A search among crystals that contain silicon for a given mean nearest-neighbour distance

This search looks among 10 crystals that contain silicon for one with a mean nearest-neighbour distance of 2.68 Å, within 0.03 Å. Candidates are calculated one by one with PBE in VASP. All candidates have a known mean atomic mass. The table gives these values.

```
candidate    structure  mean atomic mass (u)
Si3SnC4          P-43m                    31
Si2GeSn3S12         P1                    48
Si2GeSnO8         P2/m                    31
Zr2TiSiO8         Cmm2                    32
SiGe4Sn3            Cm                    84
SrZnPdSi2        I-4m2                    63
Hf2WSiO8         I-4m2                    58
Si9Ge               Cm                    33
Mo2SiGe3          Amm2                    73
CoNi2IrSi8          Cm                    49
```

Among crystals that contain silicon, a higher mean atomic mass mostly goes with a larger mean nearest-neighbour distance. This follows from earlier results and guides the search.

1. Si9Ge is the first candidate. It gives 2.37 Å.
2. Since the value is too low, we move to a higher mean atomic mass. The candidate is CoNi2IrSi8 (49 u), which gives 2.34 Å.
3. Against the rule of thumb, CoNi2IrSi8 gives a value further from the target. The mean atomic mass does not tell the whole story. We continue. Since the value is too low, we move to a higher mean atomic mass. The candidate is Mo2SiGe3 (73 u), which gives 2.66 Å.

This crystal is the one we looked for. The search ends here.